Strain along [100] under uniaxial stress required for a target band gap in Nb2O5 (Cmmm)

Sought: the strain along [100] under uniaxial stress that gives Nb2O5 (Cmmm) a band gap of 1.51 eV ± 0.01 eV. Method: PBE. Program: the unnamed code. Calculations are available only at -2.4, -1.2, 0, +1.2 and +2.4 %.

The first run, at 0 %, gives 1.55 eV. The result lies above the target. To find out which way the value moves, a run at +2.4 % is made, giving 1.47 eV. The straight line through the previous two results meets the target at roughly +1.2 %, so the next run is at +1.2 %, the closest setting available. It gives 1.51 eV. This satisfies the tolerance for the target value 1.51 eV, and the search ends after three runs.